Which biaxial strain in the (001) plane brings the Fermi velocity of ScTiCu2 (P4/mmm) to 2.44 ×10⁵ m/s, within 0.01 ×10⁵ m/s? Calculations with PBEsol in VASP can answer this. Calculations can only be run at the following settings: -3.6, -2.4, -1.2 and 0 %.

At -1.2 %, the calculation gives 2.39 ×10⁵ m/s. That is too low, and a single run does not show which way to go, so the next run was at 0 %. It gave 2.38 ×10⁵ m/s. Since the previous step went the wrong way, -3.6 % was tried next and gave 2.48 ×10⁵ m/s. Linearly, the target would be reached at about -2.2 %. The nearest setting available is -2.4 %, and it yields 2.41 ×10⁵ m/s. Neither -3.6 % nor -2.4 % gives a result within the tolerance, although the target of 2.44 ×10⁵ m/s lies between their results and the two are neighbouring settings. The search therefore ends with no match. The better of the two is -2.4 %, at 2.41 ×10⁵ m/s, and a straight line between the results would meet the target near -2.9 %.